We look for the pressure that brings the mean nearest-neighbour distance of MoSi7C8 (R3m) to 1.8872 Å, allowing a deviation of 0.0008 Å. Each run uses PET-OMAD-S in UPET. Runs are possible at 0, 2, 4 and 6 GPa and at no other setting.

Starting at 0 GPa, we obtain 1.8933 Å.

The value so far is too high. Since pressure usually brings the atoms closer together, the next setting to try is 2 GPa, which gives 1.8875 Å.

This is within the tolerance of the target, so the search ends here.